The target is a surface energy of 1.03 J/m², within 0.05 J/m², among 13 films with (110) faces that contain copper. Each candidate is calculated separately with EAM in LAMMPS. Earlier calculations give the mean nearest-neighbour distance of each candidate:

```
candidate      crystal structure    film  mean nearest-neighbour distance (Å)
Al4Cu(110)                I4/mmm   6.0 Å                               2.6171
CuPd(110)              CsCl type  10.7 Å                               2.5758
CoCu2Ag(110)              P4/mmm   3.8 Å                               2.5133
Cu2AgPt(110)                Pmm2   6.6 Å                               2.5649
CuAu3(110)                P4/mmm   6.1 Å                               2.6237
CoCuAuPt(110)               Pmm2   4.4 Å                               2.5518
CoNiCu2(110)                Pmmm   4.1 Å                               2.4729
TiNiCu(110)                 I4mm   4.4 Å                               2.5198
Co2CuPt(110)                Pmmm   8.4 Å                               2.5226
CuAu(110)                 P4/mmm  10.1 Å                               2.6385
Al7Cu(110)                  Pmmm   6.8 Å                               2.7541
Cu(110)                      fcc   8.9 Å                               2.5115
NiCu5(110)                P4/mmm   3.6 Å                               2.5273
```

Earlier results for films with (110) faces that contain copper show that those with a larger mean nearest-neighbour distance mostly have lower values of surface energy. This guides the choice.

The first candidate is CoNiCu2(110), with a surface energy of 1.67 J/m². This is more than the target, which points toward a larger mean nearest-neighbour distance. Al4Cu(110), with 2.6171 Å, gives 1.08 J/m². The search therefore ends here with the crystal sought.